GdCu5 (P6/mmm): the strain along [11-20] under uniaxial stress that gives a density of 9.13 g/cm³ within 0.01 g/cm³ is sought. Each run uses PBEsol in VASP 6.6.1. Only -1, 0, +1 and +2 % are open for calculation.

Run 1: 0 %, result 9.10 g/cm³.

As stretching a crystal usually lowers its density, a value that is too low calls for a step toward -1 %. That run gives 9.13 g/cm³. The target is met within tolerance after two runs. No further runs.